I search 12 crystals that contain yttrium for a c-axis phonon-limited resistivity at 300 K of 93.6 μΩ cm ± 3.0 μΩ cm, calculating one candidate after another with PBEsol in the unnamed code. I start from the Drude plasma energies of the candidates, which earlier calculations provide:

```
candidate         Drude plasma energy (eV)
YRh2Si2 (I4/mmm)                       4.3
YCu5 (P6/mmm)                          5.7
YSi2 (R-3m)                            4.4
YTiSn (P4/nmm)                         2.4
Y3Zn2Pd (P4/mmm)                       3.6
YNi2B2C (I4/mmm)                       4.6
YTe (WC type)                          3.6
YZrN2 (R-3m)                           6.2
YNi2Si2 (I4/mmm)                       5.0
Y2Sc2O (P4/mmm)                        3.5
Y3Mg2Zn (P-3m1)                        3.0
Y3Mg2Al (P-3m1)                        3.0
```

Guide for the choice: in earlier results for crystals that contain yttrium, crystals with a higher Drude plasma energy have mostly had a lower c-axis phonon-limited resistivity at 300 K. The search begins with Y2Sc2O, with a c-axis phonon-limited resistivity at 300 K of 40.6 μΩ cm. The result is below the target. Next is YTiSn, whose Drude plasma energy is lower at 2.4 eV. It gives 121.9 μΩ cm. Too high. I pick Y3Mg2Zn, with a higher Drude plasma energy of 3.0 eV, and get 94.0 μΩ cm. This is the crystal I was looking for, so the search ends here.